## Finding the strain along [001] under uniaxial stress that gives KLaSn2O6 (P4/mmm) a chosen band gap

The task is to find the strain along [001] under uniaxial stress at which KLaSn2O6 (P4/mmm) has a band gap of 1.303 eV, within 0.010 eV. The calculations use PBEsol in Quantum ESPRESSO 7.5. The available settings are limited to -2, -1, 0, +1 and +2 %.

The first run is at 0 % and gives 1.406 eV. The result is too high, and one run cannot show the direction. So the next run is at -2 %, which gives 1.544 eV. The last step went the wrong way. The next run is on the other side, at +1 %. It gives 1.338 eV. The direction was right, but the step was too small. The next run is at +2 % and gives 1.275 eV. The target 1.303 eV is bracketed by two neighbouring settings, +1 % and +2 %. Both results lie outside the tolerance. So no setting is found. The closest is +2 %, which gives 1.275 eV. Linear interpolation suggests about +1.6 %.